We sought the biaxial strain in the (0001) plane at which the band gap of Bi2Te3 (R-3m) reaches 0.21 eV, within 0.01 eV. The band gap was calculated with LDA in FLEUR MaX-R8.1. We took the structures from earlier relaxations with PBE+D3(BJ). Only -2.25, -1.5, -0.75 and 0 % are available as settings for the runs.

We started at 0 %. This gives 0.17 eV. Since the first run used an extreme setting and came out too low, the search could only continue in one direction. -0.75 % was next and gave 0.21 eV. The target was 0.21 eV, and this result is within the tolerance. The search ended after two runs.